**Screening crystals with the rock-salt structure by maximum zone-centre phonon frequency without LO shift**

We search among 9 crystals with the rock-salt structure for one with a maximum zone-centre phonon frequency without LO shift of 248.6 cm⁻¹ within 10.0 cm⁻¹, computing one candidate at a time with PBEsol in the unnamed code.

We take the bulk modulus of each candidate from earlier calculations and collect it in the table below.

```
candidate,bulk modulus (GPa)
ZrN,270.6
AlAs,88.4
WC,391.6
MgO,157.6
ThSe,113.2
MgS,78.2
GaN,232.2
LaS,90.1
TiC,268.5
```

Earlier results for crystals with the rock-salt structure show that those with a higher bulk modulus mostly have a higher maximum zone-centre phonon frequency without LO shift. This guides the choice of the next candidate. For MgO, the first candidate, we obtain a maximum zone-centre phonon frequency without LO shift of 388.1 cm⁻¹. The result lies above the target. We move to a lower bulk modulus and choose MgS (78.2 GPa), which yields 242.9 cm⁻¹. The value meets the target of 248.6 cm⁻¹ within the tolerance, so this crystal is the one we want.